Problem: 12 crystals of space group P6_3/mmc are candidates for a mean nearest-neighbour distance of 1.5509 Å, within 0.0400 Å. We calculate them one by one with PW91 in GPAW 26.7.0.

The table below lists the mean atomic mass of each candidate, known in advance.

```
candidate	mean atomic mass (u)
MoB2	39
ReC2	70
PbTe	167
C	12
ReB2	69
Pt2Ge	154
NbC	52
Li2AgP	38
Ga2Mo	78
TiGe	60
Si	28
WN2	71
```

For crystals of space group P6_3/mmc, earlier results show that those with a higher mean atomic mass mostly have a larger mean nearest-neighbour distance, so the choice follows mean atomic mass. Calculating Pt2Ge first yields a mean nearest-neighbour distance of 2.5964 Å. Since the value is too high, NbC follows, its mean atomic mass being lower at 52 u. It yields 2.1351 Å. To bring the value down, we choose a lower mean atomic mass. C has 12 u and gives 1.5434 Å. Its value matches 1.5509 Å within the tolerance, so this is the crystal looked for.